Calculations with PBE in VASP 6.6.1 were made one candidate at a time to find which of 10 crystals of space group P4/mmm that contain fluorine had a minimum direct gap of 2.305 eV, with a tolerance of 0.200 eV. Values of the formation energy, known for each candidate from earlier work, are given in the table below.

| candidate | formation energy (eV/atom) |
|---|---|
| ScH2F | −1.4318 |
| YHF2 | −2.8366 |
| BaMgF4 | −3.4617 |
| CaZnF4 | −3.0109 |
| SrCdF4 | −3.0389 |
| BaCaF4 | −3.8680 |
| BaSrF4 | −3.8875 |
| CsCaLiF4 | −3.0413 |
| Ag2ClF | −0.6811 |
| CsLiCdF4 | −2.3375 |

In choosing among the candidates, use was made of earlier results for crystals of space group P4/mmm that contain fluorine: those with a higher formation energy had mostly shown a smaller minimum direct gap.

1. The first candidate was SrCdF4, whose minimum direct gap came out at 4.064 eV.
2. This was too high, so a crystal with a higher formation energy was taken next: ScH2F, whose formation energy was −1.4318 eV/atom. It gave 2.201 eV.

This crystal was therefore the one sought, and the search ended after two runs.